# Crystals that contain aluminium screened by shear modulus

Here we search 12 crystals that contain aluminium for a shear modulus of 39.7 GPa. The tolerance is 4.0 GPa. We calculate one candidate after the other with PBE in the unnamed plane-wave code. From earlier calculations, each candidate has a known formation energy. The table collects them.

| candidate | structure | formation energy (eV/atom) |
|---|---|---|
| Al2Ga2SbAs3 | Pm | -0.331 |
| Al2CoPt | P4/mmm | -0.759 |
| Al6AsP5 | P31m | -0.607 |
| Al2SbAs | R3m | -0.293 |
| AlRh | CsCl type | -1.079 |
| LuAlGa2O6 | R3 | -2.465 |
| Ti2AlN3 | C2/m | -1.441 |
| AlGa2P3 | Imm2 | -0.499 |
| ScAl3In2N6 | Cm | -0.838 |
| YSc4AlN6 | C2 | -1.628 |
| AlGaFe2 | P4/mmm | -0.187 |
| Al3GaIn2P6 | Cm | -0.453 |

Earlier results for crystals that contain aluminium link the two properties the opposite way: a higher formation energy mostly comes with a lower shear modulus. This holds for crystals that contain aluminium, and we use it to guide the choice.

First up is ScAl3In2N6, with a shear modulus of 69.8 GPa. This is too high, so we go to a crystal with a higher formation energy. That is Al2Ga2SbAs3, with -0.331 eV/atom. Its result is 36.8 GPa. That is close enough to 39.7 GPa. This crystal is the one we wanted.